Crystals of two elements: screening for a target volume per atom

Target for this search: a volume per atom of 20.88 Å³, within 0.90 Å³, among 10 crystals of two elements. The candidates are calculated one by one with revPBE+D3 in SIESTA.

As a guide, the mean atomic mass of each candidate is tabulated below.

| candidate | structure | mean atomic mass (u) |
|---|---|---|
| MgCl2 | R-3m | 31.7 |
| CaCl2 | fluorite | 37.0 |
| MgBr2 | R-3m | 61.4 |
| ZnO | wurtzite | 40.7 |
| Al2O3 | C2/m | 20.4 |
| GeO2 | rutile | 34.9 |
| Na3P | I4/mmm | 25.0 |
| BaS | rock salt | 84.7 |
| MgI2 | R-3m | 92.7 |
| GeO2 | Pbcn | 34.9 |

For crystals of two elements, previous results indicate that the volume per atom is mostly larger when the mean atomic mass is higher. This is used to order the candidates.

Starting with MgCl2, the result was 22.52 Å³. The value lies above the target. The next calculation was for Na3P, which has a lower mean atomic mass (25.0 u), and the result was 20.90 Å³. This identifies the crystal in question, and no further candidates were examined.